Tuning the mean nearest-neighbour distance of HgH4C4N2Cl2 (C2/m) by biaxial strain in the (001) plane

The question is at which biaxial strain in the (001) plane the mean nearest-neighbour distance of HgH4C4N2Cl2 (C2/m) reaches 1.4959 Å, within 0.0008 Å. Calculations with PBE+D3(BJ) in SIESTA 5.4.2 answer it. Runs are available only at -1.6, -0.8, 0, +0.8 and +1.6 %.

Run one is at 0 % and gives 1.5019 Å.

The last result was too high. The next setting was chosen on the side indicated by a known effect. That effect is that stretching a crystal usually moves its atoms apart. With −0.8 %, the value is 1.4958 Å. This is within the tolerance of the target, so the search stops.